## Tuning the pressure of ZnO (wurtzite) by uniaxial strain along x

The question is which uniaxial strain along x gives ZnO (wurtzite) a pressure of 2.9 GPa, allowing a deviation of 0.2 GPa. I answer it with the unnamed plane-wave code, at the LDA level. Only the settings -3, -1.8, -1.2 and −0.6 % are open to calculation.

I start at −0.6 % and obtain 1.0 GPa. Because stretching a crystal lowers the pressure in it, a value that is too low tells me which side to search. I choose −1.2 % and obtain 2.0 GPa. The linear estimate through the last two points is −1.74 %. Taking the nearest available setting, −1.8 %, I obtain 3.0 GPa. This result lies close enough to 2.9 GPa, and the search ends after three runs.